Finding the biaxial strain in the (001) plane that gives TaCuS3 (Pnma) a chosen band gap

The question is which biaxial strain in the (001) plane gives TaCuS3 (Pnma) a band gap of 0.20 eV, with a tolerance of 0.02 eV. Runs with optB88-vdW in VASP settle it. A relaxation with PBEsol precedes these calculations and fixes the crystal structures. The setting must come from the list -2, -1, 0, +1 and +2 %, as these are the only values at which a run is possible.

We start the search at 0 %, which gives 0.38 eV.
We are above the target but cannot yet tell which way to move, so we calculate at +1 % as well. This gives 0.45 eV.
A linear estimate from the last two runs places the target near -2.6 %. We run at -2 %, the closest available setting, and obtain 0.19 eV.
The result is close enough to the target of 0.20 eV, so no further run is needed.